To find which of 8 silver-doped crystals that contain sulfur had a change in volume per atom of 1.38 % (tolerance 0.10 %), I calculated the change in volume per atom candidate by candidate using UPET 0.3.1 with PET-MAD-S 1.6.

The table below lists the distance to the site's neighbours of each candidate, taken from earlier calculations.

```
candidate	crystal structure	defect	mean distance to neighbours (Å)
Co2CuS4	spinel	Ag-doped, cell of 28 atoms	2.391
SnPbTeS	R3m	Ag-doped, cell of 28 atoms	3.049
Ge3TeSeS	Cm	Ag-doped, −1.5% biaxial strain in the (11-20) plane, cell of 24 atoms	2.914
InCdSbS	R3m	Ag-doped, cell of 28 atoms	2.698
Cu2ZnSnS4	I-42m	Ag-doped, cell of 40 atoms	2.505
Zn4Cd2SeS5	P3m1	Ag-doped, cell of 36 atoms	2.549
GaCd2CuS4	I-42m	Ag-doped, cell of 40 atoms	2.551
Cu2HgGeS4	I-42m	Ag-doped, cell of 32 atoms	2.526
```

Among silver-doped crystals that contain sulfur, earlier results showed distance to the site's neighbours and change in volume per atom mostly moving in opposite directions: a larger distance to the site's neighbours usually meant a smaller change in volume per atom. This guided the choice.

The first candidate was Ag-doped Ge3TeSeS, and its change in volume per atom came out as 1.19 %. That was too low, so I took a crystal with a smaller distance to the site's neighbours next: Ag-doped InCdSbS, with a distance to the site's neighbours of 2.698 Å. It gave -0.93 %. The step to Ag-doped InCdSbS led away from the target, against expectation, so the distance to the site's neighbours did not tell the whole story. The search continued. Since the value was too low, I went for Ag-doped Co2CuS4, with a smaller distance to the site's neighbours of 2.391 Å. It came out at 2.30 %. A linear estimate from the previous two results put the target at a distance to the site's neighbours near 2.478 Å. Next was Ag-doped Cu2ZnSnS4, whose distance to the site's neighbours of 2.505 Å was the closest left, and it came out at 1.45 %. With this crystal inside the tolerance, the search was complete after four runs.